The task is to find, among 8 crystals of space group P-6m2 that contain tellurium, a crystal whose density of states near the Fermi level is 0.539 states/eV per atom within 0.020 states/eV per atom. I run PBEsol in SIESTA for one candidate after another.

The following table gives the known mean atomic mass of every candidate.

| candidate | mean atomic mass (u) |
|---|---|
| GaIn2BTe6 | 107.6 |
| Cd3Te2Se | 111.9 |
| Ni2TeSe | 81.0 |
| V2TeSe | 77.1 |
| GaIn2FeTe6 | 112.1 |
| Fe2TeSe | 79.6 |
| Cr2SbTe | 88.3 |
| Cu2TeSe | 83.4 |

For crystals of space group P-6m2 that contain tellurium, a higher mean atomic mass has mostly gone with a lower density of states near the Fermi level in earlier results, and this guides my choice.

I start with GaIn2BTe6. The calculation gives 0.381 states/eV per atom. I need a higher value, so I go to a crystal with a lower mean atomic mass. For Cu2TeSe, with 83.4 u, I get 0.536 states/eV per atom. This is the crystal I was after, which ends the search.